## Biaxial strain in the (001) plane and the volume per atom of NiPtW2 (Pmmm)

The biaxial strain in the (001) plane required for NiPtW2 (Pmmm) to have a volume per atom of 14.68 Å³, within a tolerance of 0.02 Å³, is found through a series of PET-OMat-S calculations in UPET. Runs can be carried out at 0, +0.5, +1 and +1.5 %, and at no other setting.

The opening run is made at +1 % and gives 14.79 Å³.

It is known that stretching a crystal usually gives it more volume. As the result so far is too high, the search moves to +0.5 %, where the value is 14.69 Å³.

With the result inside the tolerance, the search is complete after two runs.